A worked example: the mean nearest-neighbour distance of Sr2GaSbO6 (Fm-3m) as a function of the biaxial strain in the (110) plane

Using PBEsol in Quantum ESPRESSO, we will search for the biaxial strain in the (110) plane at which the mean nearest-neighbour distance of Sr2GaSbO6 (Fm-3m) comes to 2.1328 Å, allowing a deviation of 0.0003 Å. In this tutorial, the only settings we can run are -1, 0, +1 and +2 %.

At 0 %, the first run comes out at 2.1304 Å.
So far the value is too low. Since stretching a crystal usually moves its atoms apart, the next setting should lie on the side this points to, so we try +1 %. It gives 2.1330 Å.
This result is close enough to the target of 2.1328 Å, and the search stops here after two runs.
For a finer answer, interpolation between the runs puts exactly 2.1328 Å at roughly +0.92 %.